### Screening crystals of two elements by band gap

Among 12 crystals of two elements, we search for a band gap of 0.9 eV, with a tolerance of 0.1 eV. The band gap is calculated for one candidate after another, with B3LYP in VASP. The crystal structures were relaxed with PBE+D3(BJ) before these calculations. Below is the known mean atomic mass for each candidate.

```
candidate         mean atomic mass (u)
As2O3 (P2_1/c)                   39.57
Bi2Se3 (R-3m)                   130.97
GeSe2 (Ibam)                     76.86
Sb2O3 (P2_1/c)                   58.30
AuBr (I4_1/amd)                 138.44
SiS2 (P2_1/c)                    30.74
Bi2Te3 (R-3m)                   160.15
MgTe (rock salt)                 75.95
GeS2 (Ibam)                      45.58
InSe (R3m)                       96.90
SnS2 (CdI2 type)                 60.94
SeS11 (C2)                       35.97
```

For crystals of two elements, earlier results show that the mean atomic mass and the band gap mostly move in opposite ways. So a higher mean atomic mass points to a smaller band gap. I chose candidates with this in mind. The search begins with MgTe. Its band gap is 1.6 eV. That value is too high. We move to a higher mean atomic mass and take InSe, whose mean atomic mass is 96.90 u. The result is 1.3 eV. We draw a straight line through the last two results. It meets the target at a mean atomic mass of about 124.83 u. The nearest remaining crystal is Bi2Se3 (130.97 u). Its result is 0.9 eV. The value is close enough to 0.9 eV. This crystal is the answer.